The aim here is to find the share of Si replaced by Ga at which Si6GeC5 (Cm) attains a lattice parameter a of 11.1239 Å, to within 0.0030 Å. The answer comes from calculations with GFN1-xTB, run in tblite. Calculations are available only at the following settings: 0, 5.56, 8.33 and 16.67 %.

Starting at 0 % gives a value of 11.0478 Å.

With the extreme setting of the first run giving too low a result, every remaining candidate lay on a single side of it. Of these, 5.56 % was tried next, and the calculation returned 11.1189 Å.

Direction correct, distance too short: the next run goes on to 8.33 % and gives 11.1254 Å.

That is close enough to the target of 11.1239 Å, so the search stops after three runs.

If the value is interpolated between runs, 11.1239 Å itself corresponds to roughly 7.69 %.

All runs mentioned in the preceding account appear in the table below, listed in the order in which they were performed.

```
share replaced (%)    a (Å)
0                   11.0478
5.56                11.1189
8.33                11.1254
```